This search uses rSCAN in VASP to calculate the density of 13 crystals that contain chlorine, one at a time, until one comes to 3.121 g/cm³ within 0.100 g/cm³. For every candidate, the mean atomic mass is known in advance, as the table shows.

\begin{tabular}{lr}
\hline
candidate & mean atomic mass (u) \\
\hline
CsPbBrCl2 (P4/mmm) & 98 \\
SrCl2 (fluorite) & 53 \\
Ba2NCl (R-3m) & 81 \\
Ba2SbCl (R-3m) & 108 \\
CsCl (rock salt) & 84 \\
KCl (rock salt) & 37 \\
LiTlCl3 (Fm-3m) & 64 \\
ScNbN2Cl2 (P-6m2) & 39 \\
CaCl2 (fluorite) & 37 \\
Cs2SnBr3Cl3 (Fmm2) & 81 \\
K2PtCl6 (P4/mnc) & 54 \\
Li5NCl2 (R-3m) & 15 \\
Ba2NaClO6 (Fm-3m) & 43 \\
\hline
\end{tabular}

The choice is guided by a trend seen earlier for crystals that contain chlorine: those with a higher mean atomic mass tend to have a higher density.

We start with Ba2NCl. Its density comes out at 4.867 g/cm³.

That is too high, so a crystal with a lower mean atomic mass is next: CaCl2, whose mean atomic mass is 37 u. It gives 2.467 g/cm³.

A straight line through the last two results puts the target at a mean atomic mass of about 49 u. Of the crystals left, SrCl2 comes nearest, at 53 u, and gives 3.092 g/cm³.

That matches 3.121 g/cm³ closely enough, so this crystal is the one.